Screening crystals of space group P4/mmm that contain nitrogen for a particular volume per atom

Here, 11 crystals of space group P4/mmm that contain nitrogen are candidates for a volume per atom of 10.1 Å³, with a tolerance of 0.2 Å³. Their volumes per atom are calculated singly with SCAN, run in VASP, until one fits.

The mean atomic mass is already known for each candidate and is listed in the following table.

```
candidate  mean atomic mass (u)
ScAlN2                    24.99
TaNbCN                    74.97
Hf3TaN4                   96.56
TiNbN2                    42.20
YScN2                     40.47
ZrVN2                     42.55
InAlN2                    42.45
HfNbCN                    74.35
ScBN2                     20.95
AgAu2N                   128.95
TiVN2                     31.71
```

Among crystals of space group P4/mmm that contain nitrogen, previous calculations indicate that a higher mean atomic mass usually goes with a larger volume per atom. This trend informs which candidate to examine next. The first calculation, for ZrVN2, yields 11.0 Å³. The last result lies above the target, which points to a crystal with a lower mean atomic mass. ScAlN2, at 24.99 u, produces 10.0 Å³. This is the crystal the search was meant to find, and it took two runs to reach it.